**Matching a required minimum direct gap within crystals that contain mercury**

This memo records a search among 12 crystals that contain mercury for a minimum direct gap of 0.8 eV within 0.1 eV, calculating one candidate at a time with GLLB-SC in GPAW. Structures: relaxed in advance with PBEsol, not with the method used for these values. The table below gives the mean atomic mass of every candidate, which is known beforehand.

\begin{tabular}{lr}
\hline
candidate & mean atomic mass (u) \\
\hline
Hg3PbTe2Se2 (Cm) & 152.76 \\
BeHgS2 (P-4m2) & 68.43 \\
Be2HgS3 (P3m1) & 52.47 \\
Mg3HgF8 (Pmmm) & 35.46 \\
MgCdHgSe3 (P3m1) & 95.70 \\
Mg3Hg3Se2S4 (Cm) & 80.07 \\
Cd2HgSeS2 (I-4m2) & 94.75 \\
BeHgS2 (R3m) & 68.43 \\
MgHgS2 (R3m) & 72.25 \\
Cd5HgTeSe5 (Cm) & 107.09 \\
CdHg2Te3 (C2) & 149.40 \\
Ag2HgI4 (I-4) & 131.99 \\
\hline
\end{tabular}

The choice of candidate follows a trend seen in earlier results for crystals that contain mercury. There, a higher mean atomic mass mostly comes with a smaller minimum direct gap. Starting with Be2HgS3, the calculated minimum direct gap is 2.2 eV. The result is above the target, so the next candidate has a higher mean atomic mass: Cd2HgSeS2, at 94.75 u. It gives 1.2 eV. A straight line through the last two results places the target at a mean atomic mass of about 111.66 u. Of the remaining candidates, Cd5HgTeSe5 is nearest, at 107.09 u, and gives 0.8 eV. Cd5HgTeSe5 gives 0.8 eV, which meets the target. Search complete.